My aim was a crystal with a net spin moment per atom of 1.395 μB, within 0.080 μB, chosen from 10 crystals that contain gadolinium. I calculated each candidate's net spin moment per atom in turn with HSE06 in the unnamed code.

Here is the mean nearest-neighbour distance of each candidate, as found in earlier calculations.

| candidate | structure | mean nearest-neighbour distance (Å) |
|---|---|---|
| Gd3GaO6 | R3 | 2.1021 |
| Gd2BiO2 | I4/mmm | 2.5250 |
| Gd2O3 | R-3c | 2.2775 |
| GdGaO3 | R3c | 2.0139 |
| GdY3Sc4O12 | Pm | 2.1157 |
| Gd2C | R-3m | 2.4982 |
| GdYSc2O6 | Pmn2_1 | 2.1183 |
| GdGa3O6 | R3 | 1.9676 |
| GdScO3 | Pnma | 2.1245 |
| Gd2O3 | P-3m1 | 2.3122 |

In earlier results for crystals that contain gadolinium, a larger mean nearest-neighbour distance is mostly paired with a larger net spin moment per atom. I used that pattern to decide which candidate to try.

I started with GdY3Sc4O12, which gives 0.350 μB. The result is below the target, so I picked Gd2O3 (R-3c), whose mean nearest-neighbour distance is larger at 2.2775 Å. It gives 2.800 μB. Fitting a straight line to the last two results suggests a mean nearest-neighbour distance of about 2.1847 Å. The nearest remaining candidate, GdScO3 with 2.1245 Å, gives 1.400 μB. This crystal fits the target of 1.395 μB, and I stopped there after three runs.